We want to find the biaxial strain in the (001) plane at which AgMo (Cmmm) has a Fermi velocity of 5.98 ×10⁵ m/s, give or take 0.01 ×10⁵ m/s. To find it, we run PBEsol calculations in VASP. The available settings are limited to -1.6, -0.8, 0, +0.8 and +1.6 %.

Our first try is at 0 %, which gives 5.92 ×10⁵ m/s. Too low so far. To see which way the value moves, we make a second run at +0.8 %, which gives 5.85 ×10⁵ m/s. From a straight line through the previous two runs, the estimate is about -0.69 %. The next run is at -0.8 %, as near to it as we can get, giving 5.97 ×10⁵ m/s. This lies within the tolerance around the target of 5.98 ×10⁵ m/s, and the search stops after three runs.